Biaxial strain in the (10-10) plane as a control on the density of ZrGe2SnO6 (R3m)

The task is to find the biaxial strain in the (10-10) plane at which the density of ZrGe2SnO6 (R3m) reaches 5.30 g/cm³, within 0.01 g/cm³, using PBEsol calculations in VASP 6.6.1. Runs are possible at -1, 0, +1 and +2 % only, so the answer has to be one of these settings.

The first run, at 0 %, gives 5.36 g/cm³. The value so far is too high. Since stretching a crystal usually lowers its density, the next setting is +1 %, which gives 5.30 g/cm³. Here the target of 5.30 g/cm³ is met within the tolerance, after two runs in total.